At which strain along [100] under uniaxial stress does the mean nearest-neighbour distance of Zr2TiSiO8 (Cmmm) reach 1.895 Å, within 0.001 Å? PBE calculations in the unnamed plane-wave code are used to find out. Runs are available only at -3, -2, -1 and 0 %.

At 0 %, the starting point, the result is 1.903 Å.

The last result is too high. Given that stretching a crystal usually moves its atoms apart, the search continues with -1 %. The result there is 1.896 Å. This is within the tolerance, and the search ends.